We want the biaxial strain in the (0001) plane at which Cd2TeSe (P3m1) has a volume per atom of 34.0 Å³, give or take 0.1 Å³. To find it we run PBE calculations with Quantum ESPRESSO. Keep in mind, though, that runs are possible at 0, +0.8, +1.6 and +2.4 % and nowhere in between.

We start at 0 %, which gives 33.1 Å³. The value so far is too low, and since stretching a crystal usually gives it more volume, the next setting to try is +1.6 %, which gives 33.7 Å³. Drawing a straight line through the last two points puts the target near +2.40 %, so we go to +2.4 %, the closest available setting, and get 34.0 Å³. That result is within the tolerance, and the search ends.